# Finding the share of La replaced by Y at which La3NbO7 (Cmcm) reaches a chosen effective hole mass

Calculations with WC in SIESTA 5.4.2 are used to find out which share of La replaced by Y brings the effective hole mass of La3NbO7 (Cmcm) to 1.68 mₑ, to within 0.01 mₑ. Before these calculations, the crystal structures were relaxed with r2SCAN, which is another method. No settings other than 33.3, 50, 83.3 and 100 % can be used in the calculations.

The search starts at 83.3 %, where the result is 1.95 mₑ.

Because the result is too high and the direction is not yet known, a second run is made at 33.3 %. This gives 1.68 mₑ. This result is close enough to the target of 1.68 mₑ, and the search stops after two runs.